# Matching a target maximum zone-centre phonon frequency without LO shift within crystals that contain gold

The question is which of 9 crystals that contain gold reaches a maximum zone-centre phonon frequency without LO shift of 169.9 cm⁻¹, within 10.0 cm⁻¹. Each candidate is calculated in turn, with optB88-vdW in SIESTA 5.4.2. The mean nearest-neighbour distance of every candidate is known from earlier calculations:

```
candidate     structure  mean nearest-neighbour distance (Å)
Li2GaAu           F-43m                                 2.71
MnAu2            I4/mmm                                 2.77
RbKAu2          Heusler                                 3.41
AuO2               R-3m                                 2.15
Al2Au      antifluorite                                 2.65
LiMgAuSn          F-43m                                 2.91
AgAu2Pd           F-43m                                 2.82
Li2Au3H6           C2/m                                 1.76
Ag3AuCl4          P-43m                                 2.61
```

Earlier data on crystals that contain gold: mean nearest-neighbour distance and maximum zone-centre phonon frequency without LO shift mostly move in opposite directions. So a larger mean nearest-neighbour distance points to a lower maximum zone-centre phonon frequency without LO shift. This guides the selection.

The first candidate, AuO2, gives 432.2 cm⁻¹. Above the target. Next candidate: Ag3AuCl4, with a larger mean nearest-neighbour distance of 2.61 Å. Result: 204.8 cm⁻¹. A straight line through the last two results puts the target at a mean nearest-neighbour distance of about 2.68 Å. Of the candidates left, Li2GaAu comes nearest with 2.71 Å, and it gives 409.5 cm⁻¹. The result for Li2GaAu moved away from the target. This goes against the rule of thumb. So the mean nearest-neighbour distance is not all that counts. The search goes on. Since the value is too high, a candidate with a larger mean nearest-neighbour distance is chosen next. This is AgAu2Pd, whose mean nearest-neighbour distance is 2.82 Å, and its result is 170.5 cm⁻¹. It meets the target of 169.9 cm⁻¹ within the tolerance. The search stops after four runs.